There are 15 films with (110) faces that contain copper to choose from, and the aim is a work function of 4.62 eV, within 0.03 eV. Each candidate's work function is computed separately at the PBE level in VASP 6.6.1. Earlier calculations give the mean nearest-neighbour distance of each candidate, as listed in the table below.

```
candidate        crystal structure                     film  mean nearest-neighbour distance (Å)
LuInCu2(110)               Heusler                    4.6 Å                               2.7654
AlCu(110)                   P4/mmm                    4.1 Å                               2.5894
Al2NiCu2Ag(110)               P4mm                    6.4 Å                               2.5193
Al2NiCu(110)                P4/mmm                    4.1 Å                               2.4864
CoCu2(110)                fluorite                    9.8 Å                               2.3723
NiCuAgSn(110)                F-43m                    8.9 Å                               2.6331
CoNi2Cu(110)                  P4mm                    3.5 Å                               2.3909
ZnNi2Cu(110)               Heusler                    4.0 Å                               2.4468
Al2Cu(110)            antifluorite                    8.2 Å                               2.5173
CuW(110)                    P4/mmm                   11.2 Å                               2.5885
NiCu3(110)                    Pmmm                    4.2 Å                               2.4711
CuPd2(110)                       –   8 Å, Cu at the surface                               2.5781
Ti2Cu5Au3(110)                   –  10 Å, Ti at the surface                               2.6655
TiCu(110)                   P4/nmm                    8.8 Å                               2.5621
ZnCu4(110)                    I4/m                   12.3 Å                               2.5270
```

In earlier results for films with (110) faces that contain copper, the mean nearest-neighbour distances and work functions have mostly moved in opposite directions, a larger mean nearest-neighbour distance usually meaning a smaller work function. The selection follows this pattern.

First in line is ZnNi2Cu(110), with a calculated work function of 4.71 eV. Being too high, the result points towards a larger mean nearest-neighbour distance. The choice falls on NiCu3(110) (2.4711 Å), which gives 4.91 eV. With NiCu3(110), the value has moved in the wrong direction, so factors other than the mean nearest-neighbour distance must play a part. The search goes on. To lower the result, a candidate with a larger mean nearest-neighbour distance is needed, and TiCu(110) (2.5621 Å) is calculated next, giving 4.32 eV. A linear estimate places the target at a mean nearest-neighbour distance of about 2.5158 Å, and the remaining candidate nearest to it is Al2Cu(110), whose mean nearest-neighbour distance is 2.5173 Å. Its result is 4.62 eV. This crystal therefore meets the requirement, and the search is complete.